**Picking out one of the crystals of space group P-43m by its minimum direct gap**

Target: a minimum direct gap of 0.474 eV, within 0.100 eV, among 10 crystals of space group P-43m. Each candidate is calculated separately with LAK in VASP.

The table lists the volume per atom of each candidate, known from previous calculations.

```
candidate    volume per atom (Å³)
Ge3C5                       10.56
Ti4CoIr3Sb4                 19.16
Si3C5                        9.24
GaIn3N4                     15.02
In4P3N                      23.73
AlIn3N4                     14.55
SiSn3C4                     14.80
Hf4CoIr3Sb4                 20.72
GeC7                         7.34
GaAl3N4                     10.81
```

Guide for the choice: in earlier results for crystals of space group P-43m, those with a larger volume per atom mostly have a smaller minimum direct gap.

Si3C5 goes first and comes out at 2.254 eV.

Too high. Going to a larger volume per atom, I picked GaIn3N4 (15.02 Å³), which gives 0.456 eV.

This result fits, so this crystal is the answer and the search ends.